Calculations with SevenNet-l3i5 in SevenNet 0.13.0 determine which biaxial strain in the (0001) plane brings the volume per atom of AlCu (WC type) to 13.66 Å³, within 0.01 Å³. Only the settings 0, +0.8, +1.6 and +2.4 % are accessible to the calculations.

Starting point: 0 %, with a result of 13.48 Å³. With the result too low, the search turns to the side indicated by physics: stretching a crystal usually gives it more volume. Accordingly, +0.8 % is run next and returns 13.57 Å³. By a linear estimate through the last two points, the target lies at about +1.60 %. The next run uses +1.6 % and yields 13.66 Å³. The result matches 13.66 Å³ within the tolerance. The search ends here.